## Biaxial strain in the (001) plane needed to reach a target volume per atom in Ba3PbO (Pm-3m)

We look for the biaxial strain in the (001) plane at which the volume per atom of Ba3PbO (Pm-3m) equals 32.2 Å³, allowing a tolerance of 0.1 Å³. The answer comes from calculations with PBE+D3(BJ) in Quantum ESPRESSO 7.5. Keep in mind that runs exist only for -2.4, -1.6, -0.8 and 0 %, so the answer must be one of these settings.

The search starts at 0 %, and the value there is 32.6 Å³. The value so far is too high. Since stretching a crystal usually gives it more volume, the next setting to try is -1.6 %, which gives 31.9 Å³. A linear estimate from the last two results puts the target near -0.91 %. We run the closest available setting, -0.8 %, and obtain 32.2 Å³. The value is within the tolerance, which completes the search after three runs.